Which volume per atom brings Ge (bcc) to the set pressure

For Ge (bcc), the volume per atom is varied until the pressure is -4.6 GPa within 0.6 GPa. Each run is a revPBE calculation in VASP. Possible settings: 17.328, 18.116, 18.903, 19.691, 20.479, 21.266 and 22.054 Å³ only.

First run at 19.691 Å³ gives -0.4 GPa. Current result too high, and a smaller volume means a higher pressure, so the search moves to 20.479 Å³. Result: -2.5 GPa. Following a straight line through the last two runs, about 21.27 Å³ should hit the target. At 21.266 Å³, the nearest setting available, the result is -4.2 GPa. This is within the tolerance, so the search ends.